For Ni3IrSi2Ge2 (Pm), the strain along [001] under uniaxial stress giving a density of 8.774 g/cm³ (within 0.006 g/cm³) is determined by PET-OMat-S calculations in UPET 0.3.1. Results can be obtained for -2.4, -1.2, 0, +1.2 and +2.4 %, but not for intermediate or other settings.

The run at 0 % comes first and gives 8.711 g/cm³. The result so far is too low. The search continues on the side indicated by the fact that stretching a crystal usually lowers its density, with −2.4 % giving 8.774 g/cm³. The result is within tolerance, which ends the search after two runs.